Which of 13 crystals of three elements has a band gap of 4.7 eV, within 0.2 eV? The band gap is calculated with GLLB-SC in GPAW, one candidate at a time. These calculations start from structures relaxed with PBEsol. Each candidate comes with a known mean atomic mass:

\begin{tabular}{lr}
\hline
candidate & mean atomic mass (u) \\
\hline
Ca3AsN (Pm-3m) & 41.8 \\
Li3VO4 (Pmn2\_1) & 17.0 \\
Zr3SnC4 (P-43m) & 55.1 \\
GeSnTe2 (Cm) & 111.6 \\
KSbS2 (C2/c) & 56.2 \\
GaAlN2 (Pmc2\_1) & 31.2 \\
ZnCd3Te4 (P3m1) & 114.1 \\
ScGaN2 (P-3m1) & 35.7 \\
NaNbN2 (R-3m) & 36.0 \\
Ga3As2P (Imm2) & 65.0 \\
SnSiO4 (I4\_1/amd) & 35.1 \\
MgZnSe2 (R3m) & 61.9 \\
AlIn3Sb4 (P-4m2) & 107.3 \\
\hline
\end{tabular}

Earlier results for crystals of three elements show a pattern. Those with a higher mean atomic mass mostly have a smaller band gap. That helps steer the search.

The first candidate is KSbS2. Its band gap comes out at 2.5 eV. The result falls short. We turn to a crystal with a lower mean atomic mass: Li3VO4, at 17.0 u. Its result is 6.0 eV. By a linear estimate, the target sits at a mean atomic mass of about 31.6 u. The best match left is GaAlN2, whose mean atomic mass is 31.2 u. The calculation gives 4.8 eV. The result falls within the tolerance. This is the crystal the search set out to find.